### Finding the biaxial strain in the (001) plane that gives MgSiO3 (Cmcm) a target band gap

This search asks which biaxial strain in the (001) plane gives MgSiO3 (Cmcm) a band gap of 5.319 eV, within 0.030 eV. The calculations are done with LDA in FLEUR MaX-R8.1. Structural relaxation was done in a separate step with HSE06, ahead of these calculations. Runs can be done at -3, -2, -1 and 0 %, but not at any setting in between or beyond.

A first calculation at -2 % yields 5.481 eV. We are above the target, and with only one run we cannot say which way to go. Trying 0 % gives 5.134 eV. A linear estimate from the last two runs points to about -1.1 %. We use -1 %, the nearest setting we can run, and obtain 5.310 eV. That falls close enough to 5.319 eV, and the search is done.

Here is the full list of runs, kept in the order in which we made them.

<table>
<tr><th>strain (%)</th><th>band gap (eV)</th></tr>
<tr><td>-2</td><td>5.481</td></tr>
<tr><td>0</td><td>5.134</td></tr>
<tr><td>-1</td><td>5.310</td></tr>
</table>